### Finding the strain along [100] under uniaxial stress at which HfWO4 (P2_1) reaches a target density

Which strain along [100] under uniaxial stress gives HfWO4 (P2_1) a density of 10.832 g/cm³, to within 0.007 g/cm³? This is determined by calculations with PET-OMAD-S in UPET. The choice of setting is restricted to 0, +1.2, +2.4 and +3.6 %.

A first calculation at 0 % yields 10.973 g/cm³. Value too high. The correction follows from the fact that stretching a crystal usually lowers its density, so +2.4 % is run next and gives 10.883 g/cm³. From the last two runs, a linear estimate gives roughly +3.8 %. The closest setting that can be used is +3.6 %. It yields 10.836 g/cm³. This is within the tolerance, and the search ends after three runs.